## Finding the biaxial strain in the (10-10) plane that sets the band gap of TiO2 (P6_222)

Which biaxial strain in the (10-10) plane gives TiO2 (P6_222) a band gap of 3.296 eV, within 0.006 eV? Runs with PBE in VASP are used to find it. Runs are available only at -2, -1, 0, +1 and +2 %.

The search starts at -1 %. The result is 3.351 eV. The value exceeds the target. With only one run the direction is unclear. At -2 %, the second run gives 3.367 eV. A linear estimate from the last two runs puts the target near +2.4 %. The closest setting is +2 %, which gives 3.250 eV. The last two runs, joined by a straight line, point to about +0.4 %. The next run is at 0 %, the nearest setting. It gives 3.327 eV. A straight line through the last two results meets the target near +0.8 %. The run at +1 % gives 3.292 eV. The target of 3.296 eV is reached within the tolerance. The search ends here after five runs.